Search over biaxial strain in the (001) plane for ZrCu (CsCl type). Goal: volume per atom = 17.74 Å³ within 0.01 Å³. Runs: PBE, CP2K 2026.2. Runs are available only at -1.5, -0.75, 0, +0.75 and +1.5 %.

At 0 %: 17.64 Å³.

+1.5 % was chosen next because stretching a crystal usually gives it more volume and the value so far is too low. It gives 17.74 Å³.

That meets the tolerance. No further runs needed.